The task was to find the strain along [110] under uniaxial stress that brought the uniaxial stress of SnC (zinc blende) to 3.5 GPa, within 0.4 GPa. Each run was a PET-MAD-S 1.6 calculation done in UPET 0.3.1. We could only run calculations at -1.6, -0.8, +0.8 and +1.6 %, so we limited the search to these settings.

The first run, at -1.6 %, gave -3.7 GPa.

We were too low at this stage. Since more stretching needs more tensile stress, we moved to +0.8 %, on the side that should correct this. That run gave 1.7 GPa.

A linear estimate from the last two runs put the target near +1.60 %. We used +1.6 %, the closest setting we could take, and obtained 3.3 GPa.

This was within the tolerance, so the search stopped here.